At what strain along [010] under uniaxial stress does ScAl5N6 (C2/m) have a transverse strain of -0.334 %, within 0.030 %? PBEsol runs in VASP 6.6.1 are used to find out. Runs are possible only at -2, -1, +1 and +2 %.

The first run, at +1 %, gives -0.167 %.

Because a crystal that is stretched in one direction usually shrinks across it, a value that is too high calls for a move toward +2 %. There the result is -0.325 %. That is within the tolerance of the target, so the search ends.